Our goal here is a volume per atom of 14.531 Å³ for AlCuAgPt (Pmmm), within 0.020 Å³. We vary the biaxial strain in the (001) plane and calculate each setting with r2SCAN in VASP. Here the calculations cover -1.6, -0.8, 0, +0.8 and +1.6 % and no other settings.

We start at 0 % and get 14.400 Å³. Right now we are too low. Here the physics helps: stretching a crystal usually gives it more volume. That points us to +1.6 %, which gives 14.586 Å³. Fitting a straight line to the last two results, we land at roughly +1.13 %. The closest setting is +0.8 %, and there we get 14.495 Å³. Between +0.8 % and +1.6 % there is no other setting, and the target of 14.531 Å³ lies between their results. Neither is within the tolerance, so we report the closer one, +0.8 %, with 14.495 Å³. Linear interpolation puts the target at about +1.12 %.